The task is to find, among 14 crystals that contain oxygen, a crystal whose band gap is 5.07 eV within 0.20 eV. Each candidate is calculated in turn with PBEsol+D3(BJ), using SIESTA 5.4.2. From earlier calculations, the candidates have the following formation energies:

| candidate | structure | formation energy (eV/atom) |
|---|---|---|
| MgZn2O3 | P-3m1 | -2.03 |
| Ba2MgO3 | P-3m1 | -2.66 |
| BaMgC2O6 | R-3m | -2.30 |
| LuOF | R-3m | -4.02 |
| Al3GaO6 | R3 | -2.98 |
| KLiBi2O6 | R3 | -1.25 |
| AlInO3 | R3c | -2.52 |
| CsCdCO3F | P-6m2 | -1.82 |
| LuAl3O6 | R3 | -3.36 |
| ZnSiO3 | R-3 | -2.45 |
| SiGeSn2O8 | Pmmm | -1.83 |
| MgSnO3 | R32 | -2.22 |
| RbCdCO3F | P-6m2 | -1.84 |
| Si2GeSnO8 | Pm | -2.16 |

Among crystals that contain oxygen, a higher formation energy mostly goes with a smaller band gap, as earlier results show. The search uses this to pick candidates. The first candidate is MgZn2O3, with a band gap of 2.11 eV. This is too low, so the next candidate has a lower formation energy: LuAl3O6, at -3.36 eV/atom. It gives 4.98 eV. This is the crystal sought. It was found after two runs.